Screening crystals of space group Fm-3m that contain oxygen for a given value of density

The density of 15 crystals of space group Fm-3m that contain oxygen is calculated one by one with PBE in the unnamed code until one comes within 0.3 g/cm³ of 3.7 g/cm³. The following table lists the candidates and their mean atomic masses, which are already known.

```json
[
  {"candidate": "Pb3O", "mean atomic mass (u)": 159.40},
  {"candidate": "MgZn2O6", "mean atomic mass (u)": 27.90},
  {"candidate": "MnIr3O6", "mean atomic mass (u)": 72.76},
  {"candidate": "Mg8O7", "mean atomic mass (u)": 20.43},
  {"candidate": "Zr2PdO6", "mean atomic mass (u)": 42.76},
  {"candidate": "CaInO6", "mean atomic mass (u)": 31.36},
  {"candidate": "Ba7O", "mean atomic mass (u)": 122.16},
  {"candidate": "HfO3", "mean atomic mass (u)": 56.62},
  {"candidate": "Sr2AlBO6", "mean atomic mass (u)": 30.90},
  {"candidate": "Ba2CeSnO6", "mean atomic mass (u)": 62.95},
  {"candidate": "Sr2ZrGeO6", "mean atomic mass (u)": 43.51},
  {"candidate": "Ti3O", "mean atomic mass (u)": 39.90},
  {"candidate": "Sn3O", "mean atomic mass (u)": 93.03},
  {"candidate": "In7O", "mean atomic mass (u)": 102.47},
  {"candidate": "BaO3", "mean atomic mass (u)": 46.33}
]
```

Earlier results for crystals of space group Fm-3m that contain oxygen show that those with a higher mean atomic mass mostly have a higher density. This guides the choice of the next candidate.

Pb3O is calculated first. Its density is 10.7 g/cm³.

This is too high, so a crystal with a lower mean atomic mass is next: HfO3, whose mean atomic mass is 56.62 u. It gives 10.1 g/cm³.

With the value too high, a candidate with a lower mean atomic mass follows. Mg8O7, whose mean atomic mass is 20.43 u, gives 3.3 g/cm³.

A straight line through the last two results puts the target at a mean atomic mass of about 22.56 u. Of the candidates left, MgZn2O6 comes nearest (27.90 u), and it gives 3.6 g/cm³.

The search ends here, as this crystal is the one that was looked for.